For BeTe (NiAs type), the lattice parameter c is to be brought to 5.70 Å, within 0.02 Å, by choosing the pressure. Calculations with PET-OMAD-S in UPET at different settings settle the question. Here the available settings are 0, 5, 10 and 20 GPa, and results exist for no others.

The first run, at 0 GPa, gives 5.93 Å. As the value we have is too high, we use the fact that pressure usually shortens the lattice parameters to decide where to go next. This points to 10 GPa, for which the calculation gives 5.71 Å. Since this lies within the tolerance of the target value, we stop here, having made two runs in total.